### The minimum optical phonon frequency of crystals of three elements and the choice of a candidate

Which of 13 crystals of three elements has a minimum optical phonon frequency of 27 cm⁻¹, within 4 cm⁻¹? The minimum optical phonon frequency is calculated with PBE in GPAW 26.7.0, one candidate at a time.

The bulk modulus of every candidate is known from previous calculations and is tabulated as follows.

| candidate | bulk modulus (GPa) |
|---|---|
| Al3AsP2 (Imm2) | 77.4 |
| ScAlAs2 (P3m1) | 58.5 |
| Cs4SnS4 (P-43m) | 11.0 |
| GaCo2As (P2_1) | 148.5 |
| WMoSi4 (P4/nmm) | 211.6 |
| Cu2AgSn (Heusler) | 95.3 |
| In4SbP3 (Amm2) | 50.6 |
| CdPbSe2 (R-3m) | 53.6 |
| Al4AsP3 (P-4m2) | 78.7 |
| SiSnC2 (R3m) | 158.7 |
| HgZnTe2 (R3m) | 38.4 |
| InCuSe2 (P3m1) | 49.0 |
| Y2ZnSe4 (spinel) | 55.2 |

Previous calculations on crystals of three elements show a tendency for the minimum optical phonon frequency to be higher when the bulk modulus is higher, and this informs the selection.

1. First, Cu2AgSn is calculated, giving 108 cm⁻¹.
2. This is too high, so a crystal with a lower bulk modulus is taken next: Cs4SnS4, whose bulk modulus is 11.0 GPa. It gives 25 cm⁻¹.

This crystal is the one sought, and the search ends here.